The question is at which biaxial strain in the (001) plane the band gap of CaSe (rock salt) reaches 3.958 eV, to within 0.010 eV. Calculations with GPAW at the GLLB-SC level are used to answer it. All structures had been relaxed beforehand at the PBEsol level. Calculations are, however, available only at -1.2, 0, +1.2 and +2.4 %, so the answer must be drawn from these settings alone.

The first run, at +2.4 %, gives 4.124 eV. At the extreme setting tried first, the value came out too high. This leaves only the settings on one side of it, and of these +1.2 % is the next to be tried, yielding 4.040 eV.

A linear estimate from the last two points places the target near 0.0 %, so the next run is at 0 %, the closest setting available. It gives 3.956 eV. As this is within the tolerance of the target, the search is complete, having required three runs in all.